A mean nearest-neighbour distance of 2.4943 Å, within 0.0006 Å, is targeted for MgCd2HgS4 (I-42m) by varying the biaxial strain in the (001) plane. All runs were made in VASP with mBEEF. It should be kept in mind that calculations are possible at -1, -0.5, 0, +0.5 and +1 % and at no other settings.

A first calculation was made at 0 %, giving 2.4912 Å. The value so far is too low. Since stretching a crystal usually moves its atoms apart, the next run uses +1 %, which gives 2.4967 Å. A straight line through the last two runs reaches the target at about +0.56 %. The nearest available setting is +0.5 %, which gives 2.4940 Å. That lies within the tolerance, and no further runs were needed.

The table below lists every run mentioned above, in the sequence in which the runs were made.

| strain (%) | mean nearest-neighbour distance (Å) |
|---|---|
| 0 | 2.4912 |
| 1 | 2.4967 |
| 0.5 | 2.4940 |